At which pressure does the lattice parameter a of HfRh3 (Cu3Au type) reach 3.870 Å, within 0.003 Å? We answer this with PET-MAD-S 1.6 calculations in UPET. Only the settings 0, 4, 8 and 12 GPa are available for runs.

The first run, at 0 GPa, gives 3.915 Å. So far the result is too high. We know that pressure usually shortens the lattice parameters. This points to 4 GPa as the next setting, which gives 3.892 Å. A straight line through the last two runs reaches the target at about 7.8 GPa. The nearest available setting is 8 GPa, which gives 3.871 Å. This meets the target of 3.870 Å within the tolerance, and the search stops.